Crystals that contain titanium screened for a prescribed volume per atom

From a set of 17 crystals that contain titanium, a crystal with a volume per atom of 12.956 Å³, allowing a deviation of 0.200 Å³, is to be found. Each candidate is calculated individually in VASP at the PBEsol level. Before the search, the mean atomic mass of each candidate is already available, as shown in the following table.

```json
[
  {"candidate": "LuTi3H8", "structure": "Pm-3m", "mean atomic mass (u)": 27},
  {"candidate": "Ti4Al3Si", "structure": "Cmmm", "mean atomic mass (u)": 38},
  {"candidate": "Ti2CrC2N", "structure": "I4mm", "mean atomic mass (u)": 31},
  {"candidate": "TiAlSb2O6", "structure": "Pmm2", "mean atomic mass (u)": 41},
  {"candidate": "TiGaN2", "structure": "P4/mmm", "mean atomic mass (u)": 36},
  {"candidate": "Ti3TaC4", "structure": "Pm-3m", "mean atomic mass (u)": 47},
  {"candidate": "ZrTi2C3", "structure": "Immm", "mean atomic mass (u)": 37},
  {"candidate": "Ca2TiMoO6", "structure": "P4/mmm", "mean atomic mass (u)": 32},
  {"candidate": "HfTi2SnO8", "structure": "P2", "mean atomic mass (u)": 43},
  {"candidate": "TiMoSi", "structure": "Fmmm", "mean atomic mass (u)": 57},
  {"candidate": "LiTiO2", "structure": "P-3m1", "mean atomic mass (u)": 22},
  {"candidate": "Ti4AlSbC2", "structure": "P-6m2", "mean atomic mass (u)": 46},
  {"candidate": "BaTiO3", "structure": "C222_1", "mean atomic mass (u)": 47},
  {"candidate": "Ti4H5", "structure": "P-42m", "mean atomic mass (u)": 22},
  {"candidate": "Ti2MoB6", "structure": "R-3m", "mean atomic mass (u)": 29},
  {"candidate": "Ti2Ta2CN", "structure": "P3m1", "mean atomic mass (u)": 81},
  {"candidate": "TiCu2AgW", "structure": "I4mm", "mean atomic mass (u)": 93}
]
```

In earlier results for crystals that contain titanium, the volume per atom is mostly larger when the mean atomic mass is higher. The selection of candidates is based on this.

The search starts with TiAlSb2O6, which gives 12.111 Å³.

The last result falls short of the target. A candidate with a higher mean atomic mass is therefore calculated: Ti3TaC4 (47 u), which yields 10.207 Å³.

Contrary to expectation, Ti3TaC4 gives a value further from the target. This indicates that the mean atomic mass is not all that counts, and further candidates are considered. A higher mean atomic mass is sought in the next candidate because the last result lies below the target. This leads to Ti2Ta2CN, with 81 u, which gives 12.942 Å³.

This is within the tolerance around the target of 12.956 Å³, so this crystal is the one sought. The search is ended after three runs.